Among 11 crystals of space group C2/m that contain oxygen, we look for one with a band gap of 4.03 eV, within 0.20 eV. The band gap is calculated with r2SCAN+rVV10 in VASP for one candidate after another. The crystal structures used here had been relaxed beforehand with PBEsol.

For every candidate the mean atomic mass is known beforehand, and we list it below.

```
candidate  mean atomic mass (u)
HfSn3O8                   55.22
InAg7O4                   77.83
HfTi3O8                   37.51
La2Ta2O9                  60.29
Y2O3                      45.16
La4InCuO8                 61.57
V2CdO6                    34.48
NbAlO4                    30.65
La2Nb2O9                  46.74
Sr2RuBiO6                 58.13
La2V2O9                   40.28
```

Earlier results for crystals of space group C2/m that contain oxygen show that those with a higher mean atomic mass mostly have a smaller band gap. We use this to guide the choice.

1. Starting with Sr2RuBiO6, we obtain 0.47 eV.
2. The result is below the target. We therefore try NbAlO4, with a lower mean atomic mass of 30.65 u, and obtain 4.10 eV.

This crystal meets the requirement, which completes the search.